To find which of 8 crystals that contain nitrogen comes within 0.1 eV of a minimum direct gap of 2.1 eV, I ran LDA in VASP for one candidate at a time.

The table gives the known mean atomic mass of each candidate.

```
candidate          mean atomic mass (u)
AlB5N6 (P-6m2)                    13.76
AlN (wurtzite)                    20.49
Zr3Si3N8 (P-6)                    33.57
BN (NiAs type)                    12.41
Al2GaInN4 (P3m1)                  36.82
GaAlN2 (Pm)                       31.18
CdGeN2 (R-3m)                     53.26
Sc3In2N5 (I4/mmm)                 43.45
```

Earlier results for crystals that contain nitrogen show that those with a higher mean atomic mass mostly have a smaller minimum direct gap. I used this to choose the candidates.

1. First candidate: GaAlN2, giving 3.1 eV.
2. Since the value is too high, the next choice is Al2GaInN4, whose mean atomic mass is higher at 36.82 u. The result is 1.4 eV.
3. The last two results give a linear estimate of about 34.50 u for the mean atomic mass. Among the remaining candidates, Zr3Si3N8 is nearest at 33.57 u. It gives 2.1 eV.

That meets the target of 2.1 eV, and the search stops after three runs.